The pressure at which the density of AgW (CsCl type) reaches 15.324 g/cm³, within 0.030 g/cm³, is sought by calculations with r2SCAN in VASP 6.6.1. No settings other than 0, 2, 4 and 8 GPa can be used for runs.

The search is started at 2 GPa, where 14.949 g/cm³ is obtained. Because pressure raises the density, and the value so far is too low, the search was moved to 4 GPa. A value of 15.078 g/cm³ was found. A linear estimate from the last two runs places the target at about 7.8 GPa. The run is made at 8 GPa, the nearest available setting, and gives 15.325 g/cm³. This is within the tolerance, and the search ends after three runs.